We determine the strain along [11-20] under uniaxial stress at which the volume per atom of ZnS (P6_3mc) reaches 19.412 Å³ to within 0.020 Å³, using PBEsol calculations performed with GPAW. The set of settings at which runs were possible comprises -3, -1.5, 0, +1.5 and +3 % and no others.

The search starts at -3 % and returns 18.957 Å³. The value obtained so far is too low. Since stretching a crystal usually gives it more volume, the next run used 0 %, which gave 19.198 Å³.

From a linear estimate through the last two points, the target is expected near +2.7 %. We therefore run at +3 %, the closest available setting, and obtain 19.415 Å³. The value thus meets the target of 19.412 Å³ within the stated tolerance, and the search ends here after three runs.